Which pressure brings PdTe2 (CdI2 type) to the wanted volume per atom

Here is how I looked for the pressure that brings the volume per atom of PdTe2 (CdI2 type) to 24.23 Å³, within 0.10 Å³. All runs used r2SCAN in VASP. Runs are possible at 0, 2, 4, 6 and 8 GPa and at no setting in between.

At 0 GPa, the first result was 25.06 Å³. With the current value too high, and given that pressure lowers the volume per atom, the sensible next step was 4 GPa. It produced 23.53 Å³. A straight line through the last two runs reaches the target at about 2.2 GPa. The nearest setting available is 2 GPa, which gave 24.19 Å³. Since that falls inside the tolerance, no further runs were needed. In total it took three runs.